This memo reports a search for the strain along [100] under uniaxial stress at which Cs2Sn4Br5Cl5 (Cm) has a band gap of 2.932 eV, to within 0.007 eV. All runs use PBEsol in VASP 6.6.1. Before these calculations, all structures were relaxed using PBE. Only the following settings can be checked: -2.4, -1.2, 0, +1.2 and +2.4 %.

Starting at 0 % yields 2.874 eV. The result falls short of the target, and a single run cannot tell which way to move. At +2.4 %, the second run gives 2.932 eV. That is within tolerance of the target, so the search stops here.